## Search among crystals of space group P4mm that contain oxygen for a given mean nearest-neighbour distance

Target: a mean nearest-neighbour distance of 2.088 Å, within 0.008 Å, among 12 crystals of space group P4mm that contain oxygen. Calculations run one candidate at a time, with r2SCAN+rVV10 in VASP 6.6.1.

The mean atomic mass is already known for every candidate and is listed below.

| candidate | mean atomic mass (u) |
|---|---|
| Cd2CuSn3O6 | 61.71 |
| GePbO2 | 77.96 |
| CdPbO2 | 87.90 |
| MgSnO3 | 38.20 |
| CdCuPb2O4 | 81.79 |
| LiTiO3 | 20.56 |
| SrTiO3 | 36.70 |
| BiFeO3 | 62.56 |
| CdSn3O4 | 66.57 |
| LaFeO3 | 48.55 |
| MgSnO2 | 43.75 |
| ZnGeO2 | 42.50 |

In crystals of space group P4mm that contain oxygen, mean atomic mass is a useful guide, since earlier results mostly pair a higher mean atomic mass with a larger mean nearest-neighbour distance. Starting with CdPbO2: 2.248 Å. That is too high, so the next candidate should have a lower mean atomic mass: LaFeO3, with 48.55 u, which gives 2.069 Å. Since the value is too low, Cd2CuSn3O6 is tried next for its higher mean atomic mass of 61.71 u. It gives 2.142 Å. Target 2.088 Å not reached. The rule behind the search and the results to date point to a mean atomic mass between 48.55 u and 61.71 u. No untried candidate lies there. The closest result came from LaFeO3, with 2.069 Å.